## Search over biaxial strain in the (001) plane for a set density in Ba2Si (antifluorite)

PBEsol calculations in VASP 6.6.1 are used to find the biaxial strain in the (001) plane that gives Ba2Si (antifluorite) a density of 4.12 g/cm³. A result within 0.01 g/cm³ counts as a match. Calculations can be run at -1.5, -0.75, 0, +0.75 and +1.5 % and at no other settings.

The search starts at −1.5 %. The result there is 4.22 g/cm³.

The last result was too high. The choice of the next setting follows from the fact that stretching a crystal usually lowers its density. That setting is 0 %. It yields 4.12 g/cm³. The search ends here, after two runs. The result is within the tolerance.